Log: screening crystals of space group P4/mmm that contain hydrogen by bulk modulus

Target: a bulk modulus of 31.41 GPa, within 5.00 GPa, among 11 crystals of space group P4/mmm that contain hydrogen. Calculations are PBEsol in Quantum ESPRESSO 7.5, one candidate per run. The mean nearest-neighbour distance for every candidate is known from previous runs. Here they are:

```
candidate	mean nearest-neighbour distance (Å)
TiNbH4	1.91
NaLiH2	2.23
YHF2	2.14
K2HCl	3.02
HfTiH4	1.94
LiNiH2	1.82
K2HF	2.69
BaSrH4	2.58
Rb4HCl3	3.16
Cs2HF	3.02
KNaH2	2.62
```

I go by a trend among crystals of space group P4/mmm that contain hydrogen: a larger mean nearest-neighbour distance usually comes with a lower bulk modulus.

First run: LiNiH2, with a bulk modulus of 119.56 GPa.

Too high. I moved to BaSrH4, whose mean nearest-neighbour distance is larger (2.58 Å), and got 33.70 GPa.

Close enough to 31.41 GPa. This is the one.